The target is a minimum optical phonon frequency of 158.18 cm⁻¹ for ZrH (P4_2/mmc), to within 1.00 cm⁻¹. The setting varied is pressure, and each run uses PET-OMat-S in UPET 0.3.1. The data cover the settings 0, 3, 6 and 12 GPa and no others.

The search begins at 0 GPa, with a result of 150.33 cm⁻¹. Too low a value at the very first setting, which lies at one end of the range, leaves settings on one side only. Of these, 6 GPa is tried next and gives 162.18 cm⁻¹. Drawing a straight line through the two latest results puts the target near 4.0 GPa. At 3 GPa, the nearest setting, the result is 157.74 cm⁻¹. The search is complete after three runs, since the result lies within the tolerance.